The question here is at which strain along [010] under uniaxial stress the mean nearest-neighbour distance of BaVSO2 (Pmm2) reaches 2.1310 Å, within 0.0004 Å. We'll answer it with PBEsol calculations in GPAW 26.7.0. The runs are limited to 0, +0.75, +1.5 and +2.25 %, with nothing in between.

The first run, at 0 %, gives 2.1254 Å. We know that stretching a crystal usually moves its atoms apart. With the current value too low, the sensible next step is +0.75 %, and that gives 2.1282 Å. A linear estimate based on the last two runs says about +1.50 %. The nearest setting we have is +1.5 %, giving 2.1312 Å. So we're within the tolerance, and that ends the search.